For ZnSe (zinc blende), the biaxial strain in the (111) plane is to be found at which the volume per atom equals 22.9 Å³ within 0.1 Å³. Runs are made with AM05 in VASP 6.6.1. No settings other than -1, 0, +1 and +2 % are available for runs.

Starting at 0 %, the calculation yields 22.6 Å³.

The current value being too low, the next setting is taken on the side indicated by the fact that stretching a crystal usually gives it more volume. At +1 %, 22.9 Å³ is found.

The target of 22.9 Å³ is thus reached within the tolerance, and the search ends here.